## Reaching a chosen band gap in Ga2AsP (P-4m2) by adjusting the strain along [001] under uniaxial stress

For Ga2AsP (P-4m2), the strain along [001] under uniaxial stress giving a band gap of 0.941 eV within 0.004 eV is sought through PBE+D3(BJ) calculations in CP2K 2026.2. We considered exclusively the values -0.5, 0, +0.5 and +1 %.

The first run, at 0 %, gives 0.966 eV. The value exceeds the target. Since a single run gives no direction, we try +0.5 % next, obtaining 0.940 eV. Agreement with the target of 0.941 eV is within the tolerance, which concludes the search after two runs. Between the runs, interpolation puts exactly 0.941 eV at approximately +0.481 %.